# Finding the strain along [100] under uniaxial stress that gives MgCd3Se4 (Amm2) a target uniaxial stress

This search looks for the strain along [100] under uniaxial stress that brings the uniaxial stress of MgCd3Se4 (Amm2) to -1.3 GPa within 0.1 GPa, using Quantum ESPRESSO 7.5 with PBE. The set of settings that can be run is fixed to -3, -1.5, +1.5 and +3 %.

To begin, we calculate at +1.5 %. The result is 0.6 GPa.

The result so far is too high. Since more stretching needs more tensile stress, the next run moves to -3 %, which gives -1.3 GPa.

This meets the target within the tolerance. The search took two runs in total.